The task: find the pressure at which Ta (bcc) has a volume per atom of 16.8 Å³, to within 0.1 Å³. Each run is a PBE calculation in the unnamed plane-wave code. Keep in mind that runs can be done at -2, -1, 0, 2.1, 4.5, 9, 15 and 22.5 GPa and nowhere in between.

The first run, at 0 GPa, gives 18.3 Å³. The current value is too high. Since pressure lowers the volume per atom, we choose 4.5 GPa, and the result is 17.9 Å³. A linear estimate from the last two runs points to about 16.9 GPa, so we run at 15 GPa, the closest setting, and get 17.1 Å³. A straight line through the last two runs reaches the target at about 18.9 GPa. The nearest available setting is 22.5 GPa, which gives 16.6 Å³. Here the search ends without a match. The results for 15 GPa and 22.5 GPa bracket 16.8 Å³, but neither is close enough. The best available is 22.5 GPa, giving 16.6 Å³. Straight-line interpolation puts the target at about 19.5 GPa.